Sought is the strain along [001] under uniaxial stress at which YC2 (I4/mmm) has a maximum zone-centre phonon frequency without LO shift of 1743.9 cm⁻¹ (within 3.0 cm⁻¹). Calculations with r2SCAN in the unnamed code are used for this. Runs can be performed at the following settings only: -3, -2, -1 and 0 %.

The first run is made at 0 %, and 1678.6 cm⁻¹ is obtained. Too low a value was returned by the first run, made at an extreme setting. This left settings on a single side, of which -2 % was taken next. It gave 1719.8 cm⁻¹. A straight line through the last two runs reaches the target at about -3.2 %. The nearest available setting, -3 %, gives 1743.8 cm⁻¹. With this, the target of 1743.9 cm⁻¹ is met within the tolerance, and the search is ended.